# On the biaxial strain in the (001) plane required for a given in-plane stress of W2MoSi6 (C2/m)

I searched for the biaxial strain in the (001) plane that gives W2MoSi6 (C2/m) an in-plane stress of -5.743 GPa, accepting a deviation of 0.500 GPa. All runs used PBEsol with GPAW. No settings other than -1, -0.5, +0.5 and +1 % can be used for the runs.

At +0.5 %, the calculation gives 2.668 GPa. Because more stretching needs more tensile stress, and the current value is too high, the appropriate next step is -0.5 %. The run there gives -2.795 GPa.

A straight line through the last two runs reaches the target at about -1.04 %. The nearest available setting is -1 %, which gave -5.718 GPa. The result is within the tolerance, which ends the search after three runs.